The task is to find, among 9 films that contain nickel, one with a net spin moment per atom of 1.0 μB, within 0.1 μB. Candidates are calculated one by one with PW91 in FLEUR. Before these calculations, the structures were relaxed with PBEsol.

From earlier calculations, the density of states near the Fermi level is known for every candidate. It is listed below.

```
candidate	crystal structure	film	DOS within 0.2 eV of the Fermi level (states/eV per atom)
Co2Ni2Cu(001)	–	12 Å, Co at the surface	1.11
FeNi3Pt(100)	–	7 Å, Pt at the surface	1.13
CoNi2CuPt(001)	–	12 Å, Pt at the surface	1.33
Ni2Cu3(111)	–	10 Å, Ni at the surface	0.97
Fe2CoNi(110)	P4/mmm	8.1 Å	0.79
FeNi(110)	P4/mmm	3.5 Å	0.98
FeNi3(100)	Pmmn	8.0 Å	1.04
Ni2Rh3(111)	–	11 Å, Ni at the surface	1.79
Fe2Ni3(100)	–	7 Å, Fe at the surface	1.03
```

Among films that contain nickel, earlier results link the two properties. When the density of states near the Fermi level is higher, the net spin moment per atom is mostly smaller. The choice follows this. Start with FeNi(110). Result: 1.8 μB. The result is above the target. So the next pick is CoNi2CuPt(001), with a higher density of states near the Fermi level of 1.33 states/eV per atom. It gives 0.6 μB. Draw a straight line through the last two results. The target falls at a density of states near the Fermi level of roughly 1.21 states/eV per atom. Next: FeNi3Pt(100), with 1.13 states/eV per atom. It gives 1.0 μB. The tolerance is met, so this is the crystal we wanted.